Target: a change in volume per atom of 1.7 %, within 0.2 %. Candidates: 9 point defects in crystals that contain oxygen. Method: r2SCAN in the unnamed plane-wave code, one candidate at a time.

Earlier calculations provide the distance to the site's neighbours for all candidates, as listed here.

```
candidate  crystal structure                      defect  mean distance to neighbours (Å)
MgZnGe2O6                 R3  Bi-doped, cell of 40 atoms                           2.2271
ZrO2                  Pca2_1  In-doped, cell of 24 atoms                           2.2350
Ba4Zr3O10             I4/mmm   P-doped, cell of 34 atoms                           2.6824
SrCuO2                P4/mmm  Te-doped, cell of 32 atoms                           2.0286
Ca2In2O5                Ima2  Ge-doped, cell of 36 atoms                           1.7937
Hf2SiSnO8              I-4m2  Ge-doped, cell of 48 atoms                           1.7533
TiRuPb2O6               I4/m                     16.7% F                           2.2550
BaZrO3                I4/mcm  La-doped, cell of 30 atoms                           2.3372
LaBi2IO4              P4/mmm  Mg-doped, cell of 32 atoms                           2.0754
```

Earlier results for point defects in crystals that contain oxygen show that those with a larger distance to the site's neighbours mostly have a larger change in volume per atom. This guides the choice.

The search begins with La-doped BaZrO3, which gives 3.9 %. The result is above the target. Next is Te-doped SrCuO2, whose distance to the site's neighbours is smaller, at 2.0286 Å. It gives 3.1 %. This is too high. So a crystal with a smaller distance to the site's neighbours is next: Ge-doped Ca2In2O5, with 1.7937 Å. It gives −0.5 %. No crystal was found. The distance to the site's neighbours of the wanted crystal is expected to lie between 1.7937 Å and 2.0286 Å, given the results and the rule that guided the search. None of the remaining candidates falls there. The nearest value came from Te-doped SrCuO2: 3.1 %. The search used three runs in total.